Calculations with PET-OMat-S in UPET 0.3.1 were used to determine the pressure for which LiLaTi2O6 (I-42m) reaches a volume per atom of 11.219 Å³, within 0.020 Å³. The available runs are restricted to 0, 1.5, 3 and 4.5 GPa, and intermediate settings were not computed.

A first calculation at 0 GPa yields 11.519 Å³. So far the result is too high. Because pressure lowers the volume per atom, the search continued with 3 GPa and obtained 11.310 Å³. A linear estimate from the last two runs points to about 4.3 GPa. We used 4.5 GPa, as near to this as possible, and found 11.211 Å³. This lies within the tolerance around the target of 11.219 Å³, so the search ends after three runs.